The question here is which of 10 crystals that contain selenium has a mean nearest-neighbour distance of 2.4096 Å, within 0.0100 Å, with the mean nearest-neighbour distance calculated for one candidate at a time at the SevenNet-0+D3(BJ) level in SevenNet.

Each candidate's mean atomic mass, known from the outset, is collected in the table that follows.

```
candidate   structure  mean atomic mass (u)
Zn7Se3S4          R3m                 58.77
W2TeSe2S         P3m1                114.21
Sb8Se3S9           Pm                 74.98
Cd3HgSe4           Cm                106.71
Ga2TeSe           R3m                 86.50
W2Se3S          P-3m1                106.11
W2Mo2Se3S5         Cm                 79.73
K3NaSe2O8       P-3m1                 30.44
Bi4TeSe5           Cm                135.84
ZnIn2Se2S2       Cmm2                 73.87
```

Among crystals that contain selenium, earlier results indicate that a higher mean atomic mass mostly goes together with a larger mean nearest-neighbour distance, which served as a guide in selecting the next candidate.

Cd3HgSe4 is taken as the first candidate and yields 2.6577 Å. The value lies above the target, which points to a candidate whose mean atomic mass is lower. For ZnIn2Se2S2, with 73.87 u, the result is 2.4275 Å. Too high a result leads next to Zn7Se3S4, whose mean atomic mass of 58.77 u is lower, and the calculation gives 2.3656 Å. Taken together, the results obtained so far and the rule that guided the search place the desired crystal at a mean atomic mass between 58.77 u and 73.87 u, yet none of the untried candidates falls within that window. The closest value came from ZnIn2Se2S2, at 2.4275 Å.